Question: which of 12 crystals that contain calcium reaches an elastic constant C11 of 173.00 GPa, within 8.00 GPa? I compute candidates one by one using MACE-MPA-0 in MACE 0.3.16.

Earlier calculations supply the following mean nearest-neighbour distances for the candidates.

| candidate | mean nearest-neighbour distance (Å) |
|---|---|
| CaZnRh4O8 (F-43m) | 2.0730 |
| Ca2GaOsO6 (Fm-3m) | 2.1131 |
| BaCaNb2O6 (P4mm) | 2.1686 |
| CaCd2SbP (P3m1) | 2.8300 |
| CaIn2SbP (P6_3mc) | 2.8250 |
| SrCaRu2O6 (Fm-3m) | 2.1436 |
| CsCaI2Cl (P4/mmm) | 3.1730 |
| CaSn3 (Cu3Au type) | 3.3753 |
| BaCaAl4Si2Pb2 (P3m1) | 2.7085 |
| Sr2CaSe3 (P-3m1) | 3.0785 |
| CaMnB4C4 (P4/m) | 1.7501 |
| BaCaCu2Se4 (P4/mmm) | 2.6647 |

Within crystals that contain calcium, earlier results link a larger mean nearest-neighbour distance to a lower elastic constant C11 in most cases. I let this steer the search.

1. My first run is for CsCaI2Cl. The elastic constant C11 is 33.81 GPa.
2. Below the target, so the next candidate should have a smaller mean nearest-neighbour distance. BaCaCu2Se4, at 2.6647 Å, gives 93.36 GPa.
3. A linear estimate places the target at about 1.9849 Å in mean nearest-neighbour distance. Among the remaining crystals, CaZnRh4O8 (2.0730 Å) is nearest. Its result is 173.45 GPa.

The result is close enough to 173.00 GPa. I take this crystal as the answer.